Goal: pick, from 11 iron-doped crystals, a crystal with a change in volume per atom of -0.23 % within 0.05 %. The change in volume per atom comes from PBE runs in GPAW 26.7.0, one candidate at a time. Earlier calculations supply the distance to the site's neighbours for every candidate. The table collects these values.

<table>
<tr><th>candidate</th><th>crystal structure</th><th>defect</th><th>mean distance to neighbours (Å)</th></tr>
<tr><td>LiPd2Sn</td><td>Heusler</td><td>Fe-doped, cell of 32 atoms</td><td>2.71</td></tr>
<tr><td>In2BAs2P</td><td>I-4m2</td><td>Fe-doped, cell of 30 atoms</td><td>2.48</td></tr>
<tr><td>TaSiC2</td><td>P6_3mc</td><td>Fe-doped, cell of 32 atoms</td><td>2.04</td></tr>
<tr><td>Zn5CdO6</td><td>P3m1</td><td>Fe-doped, cell of 36 atoms</td><td>1.97</td></tr>
<tr><td>GaAs</td><td>zinc blende</td><td>Fe-doped, cell of 54 atoms</td><td>2.42</td></tr>
<tr><td>MnSe</td><td>R-3m</td><td>Fe-doped, cell of 28 atoms</td><td>2.65</td></tr>
<tr><td>CoF2</td><td>P4_2/mnm</td><td>Fe-doped, cell of 24 atoms</td><td>2.07</td></tr>
<tr><td>SiGe</td><td>P-6m2</td><td>Fe-doped, cell of 36 atoms</td><td>2.34</td></tr>
<tr><td>Co3O4</td><td>Fd-3m</td><td>Fe-doped, cell of 28 atoms</td><td>1.94</td></tr>
<tr><td>Ga3InAs4</td><td>R3m</td><td>Fe-doped, cell of 32 atoms</td><td>2.43</td></tr>
<tr><td>AlGa2SbAs2</td><td>P3m1</td><td>Fe-doped, cell of 24 atoms</td><td>2.49</td></tr>
</table>

For iron-doped crystals, earlier results link a larger distance to the site's neighbours to a smaller change in volume per atom in most cases, and the search follows this trend.

The first calculation, for Fe-doped Ga3InAs4, returns a change in volume per atom of -0.65 %. The result falls short of the target. We move to a smaller distance to the site's neighbours and take Fe-doped SiGe (2.34 Å), which yields -0.23 %. This crystal meets the target of -0.23 %, so the search ends after two runs.